The question was which share of Ga replaced by Al brings the transverse speed of sound of BeGa2O4 (P2_1/m) to 3.684 km/s, give or take 0.060 km/s. I answered it with PBE runs in the unnamed plane-wave code. We can only run it at 25, 50, 75 and 100 %.

The starting point was 100 %, which gave 4.806 km/s. The value from the first run was too high, and that run already used an extreme setting. So the search can only go one way. 50 % comes next and gives 3.979 km/s. A straight line through the two latest results hits the target near 32 %. The nearest setting is 25 %, and there the result was 3.662 km/s. This lies within the tolerance of the target. The search took three runs.

Here are all the runs, in the order I made them.

| share replaced (%) | transverse speed of sound (km/s) |
|---|---|
| 100 | 4.806 |
| 50 | 3.979 |
| 25 | 3.662 |